This section determines the pressure at which AgCl (rock salt) has a minimum direct gap of 2.833 eV, within 0.006 eV, using PBEsol in PySCF. Before these calculations, all structures had been relaxed with r2SCAN. For this search, the permitted settings are 0, 0.5, 1, 1.5 and 2 GPa and no others.

The search begins at 0 GPa, which gives 2.808 eV. Because the opening run already used the outermost setting and came out too low, the search could move in one direction only. The next run used 1 GPa, with the result 2.865 eV. Drawing a straight line through the last two results puts the target near 0.44 GPa, so the next run is at 0.5 GPa. It gives 2.836 eV. The target of 2.833 eV is met within the tolerance, and no further runs are needed.

All runs described above are listed below in the order in which they were made.

```
pressure (GPa)  minimum direct gap (eV)
0                                 2.808
1                                 2.865
0.5                               2.836
```